I look among 11 crystals that contain oxygen for one with a band gap of 0.447 eV, to within 0.100 eV. Each candidate is calculated in turn with PBE in CP2K.

For each candidate the formation energy is already known from earlier calculations, as follows.

```
candidate         structure  formation energy (eV/atom)
TiVO4                    Cm                     -2.6827
YScO3      cubic perovskite                     -3.0754
NaLaHf2O6            P4/mmm                     -3.2984
LuScAl2O6            P4/mmm                     -2.9520
Sr2TaSnO6            P4/mmm                     -2.5021
ScNbPb2O6            P4/mmm                     -2.2630
AgBiO2                 P4mm                     -0.5307
Ca2TaBiO6              I4/m                     -2.4153
LiPd2AsO4            P4/nmm                     -0.9640
Zn3SO2                 Imm2                     -1.1707
Ta3VO10                Amm2                     -2.7004
```

Earlier results for crystals that contain oxygen show that those with a higher formation energy mostly have a smaller band gap. I use this to choose the next candidate.

The first crystal I calculate is NaLaHf2O6, with a band gap of 3.576 eV. The result is too high. Next is Zn3SO2, with a formation energy of -1.1707 eV/atom, which is higher. It gives 0.454 eV. This is the crystal I was looking for, and the search ends after two runs.